For BaHf2PbO6 (P4/mmm), we search for the biaxial strain in the (110) plane that brings the density to 9.058 g/cm³. A result within 0.010 g/cm³ counts as a match. The method is MACE-MPA-0, and the program is MACE 0.3.16. The runs are limited to 0, +0.75, +1.5 and +2.25 %.

The first result, at +2.25 %, is 8.805 g/cm³. The value so far is too low. We know that stretching a crystal usually lowers its density. So the next run used +0.75 %. It gave 8.971 g/cm³.

A straight line through the last two runs reaches the target at about -0.04 %. The nearest setting we can use is 0 %. It gives 9.055 g/cm³. This is within the tolerance, and the search is finished.